The goal is to find, among 12 films that contain iron, a crystal with a net spin moment per atom of 0.459 μB. A deviation of 0.060 μB is accepted. The net spin moment per atom of each candidate is computed separately with PBEsol in VASP 6.6.1. Earlier calculations give the density of states near the Fermi level for every candidate. The following table lists them.

| candidate | crystal structure | film | DOS within 0.2 eV of the Fermi level (states/eV per atom) |
|---|---|---|---|
| Fe3Si(110) | Fm-3m | 5.9 Å | 0.91 |
| Fe2Ni3PdB3(010) | – | 8 Å, Pd at the surface | 0.70 |
| TlFeNiS2(100) | I-4m2 | 3.7 Å | 0.82 |
| FeCo2NiB4(010) | – | 8 Å, Ni at the surface | 0.66 |
| Fe5CoNi2(010) | Cmm2 | 5.8 Å | 1.02 |
| Fe2Pd7(311) | – | 10 Å, Fe at the surface | 1.12 |
| Fe3CoNi(001) | – | 13 Å, Co at the surface | 1.07 |
| FeCoNi(110) | I4mm | 6.9 Å | 1.15 |
| MnAlFe2(110) | Heusler | 7.9 Å | 1.29 |
| AlFeNi2(110) | – | 8 Å, Fe at the surface | 0.91 |
| FePt(11-20) | R-3m | 8.1 Å | 0.91 |
| CrFeB2(010) | Pmc2_1 | 12.2 Å | 0.71 |

For films that contain iron, earlier results link the density of states near the Fermi level and the net spin moment per atom. Where the density of states near the Fermi level is higher, the net spin moment per atom is mostly larger. This guides the selection.

The first candidate is FeCo2NiB4(010). Its net spin moment per atom comes out as 0.124 μB.

The target is higher than this result. A candidate with a higher density of states near the Fermi level is therefore chosen. CrFeB2(010), at 0.71 states/eV per atom, gives 0.601 μB.

The target is estimated at a density of states near the Fermi level of about 0.70 states/eV per atom by a straight line through the last two points, and Fe2Ni3PdB3(010), with 0.70 states/eV per atom, is the closest remaining choice. It gives 0.437 μB.

This crystal fulfils the target of 0.459 μB. The search is complete.